## Finding the pressure that gives H4CN2O (P2_12_12) the wanted lattice parameter a

Using the unnamed code with rVV10, I searched for the pressure at which the lattice parameter a of H4CN2O (P2_12_12) comes to 3.55 Å, within 0.03 Å. Calculations were possible at 0, 0.5, 1 and 2 GPa, and at no other settings.

Starting point 0.5 GPa, result 3.81 Å. The value so far is too high. Since pressure usually shortens the lattice parameters, the next run goes to 1 GPa, which gives 3.68 Å. The value is closer but not there yet, so 2 GPa is next. It gives 3.53 Å. That is within the tolerance, so the search stops here. Interpolated, the setting for exactly 3.55 Å is about 1.867 GPa.